The lattice thermal conductivity at 300 K of crystals of space group I-4m2 and the selection of a candidate

We looked for a crystal with a lattice thermal conductivity at 300 K of 6.11 W/(m K), within 0.80 W/(m K), among 13 crystals of space group I-4m2. Each candidate was calculated in turn with PET-OMAD-S in UPET 0.3.1. Previous calculations supplied the transverse speed of sound of all candidates, which are set out in the following table.

| candidate | transverse speed of sound (km/s) |
|---|---|
| AlIn2As3 | 2.3 |
| Al2InSb3 | 2.3 |
| Mg2Zn2CdTe5 | 1.8 |
| AlGa2AsP2 | 3.3 |
| Al3As2P | 3.4 |
| Mg2Zn2CdSe5 | 2.0 |
| AlGa2SbP2 | 2.9 |
| AlGa2As3 | 2.8 |
| Mg2CdS3 | 2.4 |
| Al2GaAs2P | 3.2 |
| Mg2Zn2CdS5 | 2.5 |
| Al3As2N | 3.5 |
| In2CuAsTe2 | 1.8 |

Among crystals of space group I-4m2, a higher transverse speed of sound had mostly gone with a higher lattice thermal conductivity at 300 K in earlier results. The choice of candidates followed this trend.

The first crystal calculated was AlIn2As3. Its lattice thermal conductivity at 300 K came out at 12.54 W/(m K). As the value was above the target, Mg2Zn2CdSe5 was calculated next, having a lower transverse speed of sound, 2.0 km/s. It gave 6.16 W/(m K). This crystal was therefore the one sought, and the search ended after two runs.